We want to know at which thickness of a film with (001) faces the mean nearest-neighbour distance of TiO2 (I4_1/amd) comes to 1.9190 Å, allowing 0.0007 Å either way. PBEsol calculations in CP2K 2026.2 will tell us. You can only run the calculation at the following settings: 4.8, 9.6, 14.3 and 19.1 Å.

We start at 9.6 Å and get 1.9316 Å. That is too high. One run does not show which way to go, so the second run is at 14.3 Å. It gives 1.9320 Å.

The result moved away from the target, so we switch sides and calculate at 4.8 Å. It gives 1.9192 Å. We are within the tolerance now, so the search stops here after three runs.